**The biaxial strain in the (001) plane that gives LaTi2AgO6 (P4/mmm) a chosen minimum direct gap**

Here, r2SCAN calculations in VASP 6.6.1 locate the biaxial strain in the (001) plane that gives LaTi2AgO6 (P4/mmm) a minimum direct gap of 2.43 eV to within 0.01 eV. The crystal structures come from an earlier relaxation with a different method, PBE. Only the settings 0, +1.2, +2.4 and +3.6 % are available for this search.

The search begins at 0 %, which yields 2.53 eV.

The first result, from a setting at the end of the range, lies above the target. The remaining settings all lie on one side, and the search picks +1.2 % from them. This run returns 2.50 eV.

By a linear estimate from the last two runs, the target lies at about +4.0 %. At the nearest setting, +3.6 %, the result is 2.44 eV.

This result is close enough to 2.43 eV, and the search ends after three runs.

The runs above are summarized in the next table, in the order in which they took place.

| strain (%) | minimum direct gap (eV) |
|---|---|
| 0 | 2.53 |
| 1.2 | 2.50 |
| 3.6 | 2.44 |